## Finding the biaxial strain in the (0001) plane that gives ScGe2SbSe5 (P3m1) the mean nearest-neighbour distance we want

The question was at which biaxial strain in the (0001) plane the mean nearest-neighbour distance of ScGe2SbSe5 (P3m1) reaches 2.737 Å, within 0.001 Å. I answered it with rev-vdW-DF2 calculations in VASP. Runs are possible at -2.25, -1.5, -0.75 and 0 % and at no setting in between.

At -1.5 %, the first result was 2.728 Å. With the current value too low, and given that stretching a crystal usually moves its atoms apart, the sensible next step was -0.75 %. It produced 2.736 Å. This lands close enough to the target of 2.737 Å, and the search ended after two runs.